r2SCAN+D3(BJ)-ATM calculations in the unnamed plane-wave code are used to identify, among 13 films with (11-20) faces, a crystal whose band gap equals 3.3 eV within 0.2 eV. One candidate is calculated at a time. Earlier calculations provide the mean nearest-neighbour distance of every candidate, and these values are collected below.

| candidate | crystal structure | film | mean nearest-neighbour distance (Å) |
|---|---|---|---|
| InP(11-20) | wurtzite | 8.4 Å | 2.51 |
| Ca2NCl(11-20) | R-3m | 10.9 Å | 2.44 |
| AlInSbAs(11-20) | P3m1 | 19.7 Å | 2.54 |
| SrTa2O6(11-20) | P-31m | 5.3 Å | 1.94 |
| Y2O3(11-20) | P-3m1 | 9.2 Å | 2.20 |
| VGe2(11-20) | P6_222 | 8.7 Å | 2.52 |
| Bi(11-20) | R-3m | 13.8 Å | 3.02 |
| Ga2SbP(11-20) | R3m | 6.2 Å | 2.42 |
| CsCd4P3(11-20) | R-3m | 10.9 Å | 2.70 |
| RbSbF6(11-20) | R-3 | 3.9 Å | 2.00 |
| AlGaCu2O4(11-20) | P-3m1 | 7.4 Å | 1.84 |
| AlGaInP3(11-20) | P3m1 | 4.0 Å | 2.32 |
| KSrCO3F(11-20) | P-6m2 | 13.1 Å | 1.82 |

Among films with (11-20) faces, a smaller band gap has mostly been found together with a larger mean nearest-neighbour distance in earlier work. The selection is guided accordingly.

1. The first candidate, VGe2(11-20), yields a band gap of 0.0 eV.
2. As the result is too low, SrTa2O6(11-20) is calculated next, its mean nearest-neighbour distance of 1.94 Å being smaller. It yields 4.9 eV.
3. The target is estimated at a mean nearest-neighbour distance of about 2.13 Å by a straight line through the last two points, and Y2O3(11-20), with 2.20 Å, is the closest remaining choice. It gives 3.2 eV.

This result is within the tolerance, so this crystal was identified as the one sought.